We want the pressure at which Cd4SeS3 (Cm) has a density of 5.419 g/cm³, to within 0.020 g/cm³. To find it we run Stillinger-Weber in LAMMPS at several settings. Runs are possible only at 0, 2, 4 and 6 GPa.

Starting point: 0 GPa, which gives 5.081 g/cm³. The value so far is too low. Since pressure raises the density, the next setting to try is 4 GPa, which gives 5.406 g/cm³. That meets the target of 5.419 g/cm³ within the tolerance, so no further runs are needed.